This entry determines, by calculations with PBE in Quantum ESPRESSO, the thickness of a film with (001) faces that brings the electron affinity of CaO (rock salt) to 1.188 eV within 0.010 eV. Runs can be performed only at 4.8, 9.7, 14.5 and 19.4 Å.

Starting at 14.5 Å, one obtains 1.139 eV. With the value too low and only one run available, the direction is unknown, and a second run at 9.7 Å returns 1.182 eV. That result lies within the tolerance, and the search is complete.